**Finding the biaxial strain in the (0001) plane that gives YGa2InO6 (P-3m1) a chosen density**

The aim is to find the biaxial strain in the (0001) plane at which YGa2InO6 (P-3m1) has a density of 6.298 g/cm³, to within 0.020 g/cm³. Each trial setting is calculated with PBEsol using VASP. Runs are available at -3, -1.5, 0, +1.5 and +3 % and at no other settings.

The first run, at 0 %, gives 6.112 g/cm³. The value obtained so far is too low. Since stretching a crystal usually lowers its density, the next run uses -3 %, which gives 6.292 g/cm³. That is within the tolerance, and the search stops here, after two runs in total.